# Screening nitrogen-doped crystals by gap between filled and empty levels

I look among 8 nitrogen-doped crystals for one with a gap between filled and empty levels of 0.17 eV within 0.04 eV, calculating each candidate in turn with PBEsol in the unnamed code.

The change in volume per atom of each candidate is known from earlier calculations and is listed below.

| candidate | crystal structure | defect | change in volume (%) |
|---|---|---|---|
| Ag4SO | P-43m | N-doped, cell of 24 atoms | -0.7 |
| Ga3InP4 | Amm2 | N-doped, cell of 32 atoms | -3.1 |
| MgSc2GeO6 | P2_1/c | N-doped, cell of 40 atoms | 0.8 |
| V2Mn2O7 | C2/m | N-doped, cell of 33 atoms | -1.3 |
| AlGaO3 | Cc | N-doped, cell of 40 atoms | 0.9 |
| Al2AsP | P3m1 | N-doped, cell of 48 atoms | -2.6 |
| CaFe2Si4O12 | C2 | N-doped, cell of 38 atoms | -2.3 |
| SiGeO4 | C2 | N-doped, cell of 36 atoms | 0.4 |

Earlier results for nitrogen-doped crystals show that those with a larger change in volume per atom mostly have a larger gap between filled and empty levels. I used this to choose among the candidates. The first candidate is N-doped CaFe2Si4O12, with a gap between filled and empty levels of 0.25 eV. That is too high, so I take a crystal with a smaller change in volume per atom next: N-doped Al2AsP, with -2.6 %. It gives 0.54 eV. Contrary to the rule of thumb, N-doped Al2AsP took the value further from the target. The change in volume per atom clearly does not decide everything, and I go on. Since the value is above the target, I choose N-doped Ga3InP4, whose change in volume per atom is smaller at -3.1 %. Its result is 0.17 eV. This is the crystal I was looking for.